PET-OMAD-S calculations with UPET locate the pressure giving GeSb2Se4 (I-4m2) a volume per atom of 24.658 Å³ (tolerance 0.100 Å³). Calculations are available only at 0, 1.5, 3, 4.5 and 6 GPa.

Starting at 0 GPa gives 25.273 Å³. With the value too high, the next step follows from physics: pressure lowers the volume per atom. Hence 1.5 GPa, giving 24.648 Å³. This is within tolerance of the target, and no further runs are needed. Between the runs, interpolation gives about 1.48 GPa for exactly 24.658 Å³.